One at a time, 10 crystals that contain tantalum are calculated with PBEsol in SIESTA 5.4.2 until one has a maximum zone-centre phonon frequency without LO shift of 558.17 cm⁻¹, within 20.00 cm⁻¹.

The volume per atom of the candidates, taken from earlier calculations, is listed below.

| candidate | structure | volume per atom (Å³) |
|---|---|---|
| TaRuSb | half-Heusler | 19.34 |
| TaGe2B | P3m1 | 16.83 |
| TaZn2SbAs4 | Pmm2 | 24.86 |
| TaH2 | fluorite | 7.57 |
| ZrTaCN | P4/mmm | 11.42 |
| Ba2TaAlO6 | P4/mmm | 12.80 |
| Ta2PbO6 | P-31m | 14.44 |
| TaSiGe2 | P-4m2 | 23.27 |
| TaNb2N3 | R32 | 10.68 |
| ScTa | P4/mmm | 19.46 |

Earlier results for crystals that contain tantalum show that those with a larger volume per atom mostly have lower values of maximum zone-centre phonon frequency without LO shift. This guides the choice.

For TaH2, the first candidate, the maximum zone-centre phonon frequency without LO shift is 1333.91 cm⁻¹. This is above the target. A candidate with a larger volume per atom should help, and ScTa has one, at 19.46 Å³. Its result is 140.86 cm⁻¹. A straight line through the last two results puts the target at a volume per atom of about 15.30 Å³. Of the crystals left, Ta2PbO6 comes nearest (14.44 Å³), and it gives 755.14 cm⁻¹. The last two results, joined by a straight line, suggest a volume per atom of about 16.05 Å³. Among the rest, TaGe2B (16.83 Å³) is nearest. It gives 558.83 cm⁻¹. The search therefore ends here with the crystal sought.